Among 11 crystals with the antifluorite structure, the search looks for a transverse speed of sound of 4.425 km/s, within 0.090 km/s. Each candidate receives its own calculation with PBEsol in VASP 6.6.1. The candidates and their known mean atomic masses are as follows.

| candidate | mean atomic mass (u) |
|---|---|
| Rh2Sb | 109.2 |
| Na2Se | 41.7 |
| Ca2Ge | 50.9 |
| Al2Cu | 39.2 |
| Ag2Sn | 111.5 |
| Al2Ni | 37.6 |
| Ga2Pt | 111.5 |
| Al2Pd | 53.5 |
| Li2S | 15.3 |
| Rb2S | 67.7 |
| Al2Pt | 83.0 |

Among crystals with the antifluorite structure, a higher mean atomic mass mostly goes with a lower transverse speed of sound, according to earlier results. The search uses this to choose candidates. A calculation for Na2Se, the first candidate, gives a transverse speed of sound of 2.415 km/s. The value is too low, so Li2S, with a lower mean atomic mass of 15.3 u, comes next and gives 4.466 km/s. This crystal is the one the search looks for, so the search stops here.